It is to be determined which of 12 crystals of space group I4/mmm that contain oxygen reaches a minimum direct gap of 3.912 eV, with a tolerance of 0.200 eV. The calculations are run one candidate at a time in the unnamed plane-wave code, with r2SCAN. From earlier calculations, the following values of formation energy are available for the candidates:

| candidate | formation energy (eV/atom) |
|---|---|
| Zr2Pb3O7 | -2.3752 |
| In2Ge3O6 | -0.9403 |
| BaSrCa2Ti4O12 | -3.4045 |
| Cd2SiO4 | -1.8179 |
| La2Ag2Si3O10 | -2.5873 |
| Sr4Hf3O10 | -3.5446 |
| Ba3Lu2O6 | -3.2773 |
| HfGe3O8 | -1.6348 |
| Ba2SiO4 | -2.9034 |
| Na2La2Si3O10 | -2.9515 |
| Ca2SiO4 | -3.1747 |
| Sr2SiO4 | -3.0673 |

Among crystals of space group I4/mmm that contain oxygen, a higher formation energy has mostly been found together with a smaller minimum direct gap in earlier results. The choice of the next candidate was guided by this.

For La2Ag2Si3O10, the first candidate, a minimum direct gap of 2.001 eV is calculated. The value lies below the target, and a candidate with a lower formation energy is taken: BaSrCa2Ti4O12 (-3.4045 eV/atom), which gives 2.295 eV. The result is below the target. Sr4Hf3O10, whose formation energy is lower (-3.5446 eV/atom), is calculated next, and 4.458 eV is obtained. Search outcome: no match. According to the guiding rule and the values computed so far, the wanted crystal should have a formation energy in the range -3.5446 eV/atom to -3.4045 eV/atom. No candidate left untested falls within this range. The closest value, 4.458 eV, was given by Sr4Hf3O10.